# Searching crystals that contain germanium for a given band gap

Here is the search for a band gap of 0.69 eV, within 0.10 eV, among 12 crystals that contain germanium. Each candidate was calculated in turn with r2SCAN+D3(BJ) in GPAW. The table below collects the formation energy of the candidates from earlier calculations.

```
candidate,structure,formation energy (eV/atom)
Al2GeSe,I-42d,-0.41
GeSeS,Pc,-0.38
MgGeO3,R-3,-2.40
GeS2,P6_3/mmc,0.02
GeSn2Se5S,Cm,-0.37
Al2Ge4O11,P-1,-2.17
KGeI3,cubic perovskite,-1.02
Ge2SnPb3P6,P31m,0.05
GeSbTe3,R-3,-0.11
GeC,NiAs type,1.33
CsGeI3,cubic perovskite,-1.14
GeSnSe2S2,P1,-0.40
```

The guide here was a trend from earlier results for crystals that contain germanium, in which a higher formation energy mostly comes with a smaller band gap.

1. I started with GeC, which gave 0.00 eV.
2. Too low, so I picked Ge2SnPb3P6, whose formation energy of 0.05 eV/atom is lower. Its result was 0.61 eV.

That puts it within the tolerance, so I stopped the search with this crystal.